Which of the crystals of space group C2 has the wanted maximum zone-centre phonon frequency without LO shift?

Using MACE-MPA-0 in MACE, we search 15 crystals of space group C2 for one with a maximum zone-centre phonon frequency without LO shift of 1004 cm⁻¹, allowing a deviation of 40 cm⁻¹. Candidates are calculated one at a time. Earlier calculations give the mean nearest-neighbour distance for every candidate, as shown in the following table.

| candidate | mean nearest-neighbour distance (Å) |
|---|---|
| Y3Ta2Al3O14 | 1.872 |
| Al2Au2SeS3 | 2.337 |
| Li2ZnSiSe2S2 | 2.287 |
| Mg2Ge2Sb3P | 2.516 |
| HfNbSi2Ge2 | 2.659 |
| LuYTa2O8 | 1.974 |
| TiSi2CO8 | 1.553 |
| MgZn4CdTe6 | 2.711 |
| ScB3O6 | 1.447 |
| ZnAg2SiSe2S2 | 2.330 |
| Cd4CuAuSn4 | 2.764 |
| Ge7Sn5 | 2.618 |
| YScSi2O7 | 1.741 |
| LiAsP3HO10 | 1.529 |
| AuPd5C2 | 2.098 |

The choice of candidate is guided by earlier results for crystals of space group C2, in which a larger mean nearest-neighbour distance mostly came with a lower maximum zone-centre phonon frequency without LO shift.

The search starts with Ge7Sn5, which gives 211 cm⁻¹.

Too low. The next choice is YScSi2O7, with a smaller mean nearest-neighbour distance of 1.741 Å, and it yields 1014 cm⁻¹.

This crystal is the one we were looking for, so the search ends after two runs.